Screening crystals that contain magnesium for a target elastic constant C13

Here we search among crystals. There are 13 crystals that contain magnesium to choose from. We want an elastic constant C13 of 23.17 GPa (within 3.00 GPa). Each calculation uses the unnamed code with PBE and covers one candidate.

We already know the mean nearest-neighbour distance of every candidate from earlier calculations. Here they are.

```
candidate      structure  mean nearest-neighbour distance (Å)
MgZn2Te3            P3m1                               2.6967
Mg3Zn3TeSe3S2       P31m                               2.4633
CaMgNb2P4         P4/mmm                               2.6026
MgGeN2              P3m1                               1.8930
Li2MgSb           P4/mmm                               3.0177
MgAgP              P-62m                               2.6369
MgZn3O4             R-3m                               2.1490
Mg2ZrTiS6             R3                               2.4769
Mg3ZnSe3S            R3m                               2.4715
Mg6Zn2PN          P4/mmm                               2.4139
MgCo2O3             P3m1                               1.9620
Mg2TiSiO6             R3                               1.8714
MgZnSeS             P3m1                               2.4540
```

We can use a trend seen in crystals that contain magnesium. Those with a larger mean nearest-neighbour distance mostly have a lower elastic constant C13.

Our first calculation is for Li2MgSb. It gives 11.57 GPa. With the result below the target, the search moved to MgZn2Te3, whose mean nearest-neighbour distance is smaller at 2.6967 Å, and obtained 23.29 GPa. So this is the crystal that matches the target of 23.17 GPa. The search ends.